## MoB (Cmcm): setting the in-plane stress by biaxial strain in the (001) plane

Goal: find the biaxial strain in the (001) plane at which MoB (Cmcm) has an in-plane stress of -12.25 GPa within 1.00 GPa, using HSE06 calculations in the unnamed plane-wave code. At settings other than -1.6, -0.8, +0.8 and +1.6 %, no runs can be done.

Starting at -0.8 % yields -5.72 GPa.

So far the result is too high. Because more stretching needs more tensile stress, the search turns to -1.6 %. The run there gives -11.80 GPa. The target of -12.25 GPa is met within the tolerance, and the search is complete after two runs.